# Search over pressure for a chosen volume per atom of TiAl3 (I4/mmm)

Target for TiAl3 (I4/mmm): a volume per atom of 15.2 Å³, within 0.1 Å³. I vary the pressure and calculate each setting with PET-OMAD-S in UPET. Runs are possible at 0, 1.5, 3 and 6 GPa only, so I have to work with those points.

The first setting I try is 0 GPa. Result: 15.6 Å³.

The last result is too high, and pressure lowers the volume per atom. I therefore chose 3 GPa as the next setting. Result: 15.2 Å³. Close enough to 15.2 Å³. I stop the search after two runs.